Among 9 crystals of four elements, one is sought whose effective electron mass equals 0.39 mₑ, to within 0.01 mₑ. Candidates are calculated one after another with PBEsol, using SIESTA. The atomic positions and cell shapes were taken from earlier relaxations carried out with r2SCAN.

The table below lists the band gap of every candidate, taken from earlier calculations.

| candidate | band gap (eV) |
|---|---|
| LaScSi2O7 (C2) | 4.5 |
| KLaHf2O6 (P4/mmm) | 3.3 |
| Mg4ZnCd2O7 (Cm) | 1.2 |
| LuYAl2O6 (P2_1/c) | 2.8 |
| K2GaBO4 (F-43m) | 3.4 |
| Y3AlInN5 (Cm) | 1.1 |
| SrCaZr2O6 (P4/mmm) | 3.2 |
| NaLi3Ta4O12 (R32) | 3.0 |
| SiGePbO6 (P2) | 1.6 |

Prior results for crystals of four elements suggest that the effective electron mass is mostly larger where the band gap is larger, and the search makes use of this relation. The initial candidate, NaLi3Ta4O12, gives a value of 0.59 mₑ. Since the value exceeds the target, the search turns to a crystal with a smaller band gap, namely LuYAl2O6 (2.8 eV). The result is 0.39 mₑ. This crystal is therefore the one sought, and the search concludes.